The aim was to find the biaxial strain in the (0001) plane at which the density of GaB4P2N3 (R3m) reached 3.71 g/cm³, within 0.01 g/cm³. Each run was a PET-OMAD-S calculation in UPET. Runs were possible only at 0, +1, +2 and +3 %.

At +2 %, the first result was 3.77 g/cm³.

The last value was too high. The next setting, +3 %, was taken from the side indicated by the fact that stretching a crystal usually lowers its density, and the run gave 3.71 g/cm³. The result matched the target of 3.71 g/cm³ within the tolerance, and no further runs were made.